### AlHO2 (Pa-3): finding the right strain along [001] under uniaxial stress for a target volume per atom

Take AlHO2 (Pa-3). Which strain along [001] under uniaxial stress gives it a volume per atom of 6.831 Å³, to within 0.005 Å³? We'll find out by running PBEsol in the unnamed code. Runs are possible at 0, +0.8, +1.6 and +2.4 %. That's the full list.

At 0 %, the result is 6.763 Å³. That's our starting point. Our value is too low. Because stretching a crystal usually gives it more volume, the next step is +0.8 %. It gives 6.796 Å³.

Put a straight line through those two points. The target sits at roughly +1.65 %. We run +1.6 %, the nearest setting, and get 6.830 Å³. That is within the tolerance. We stop here.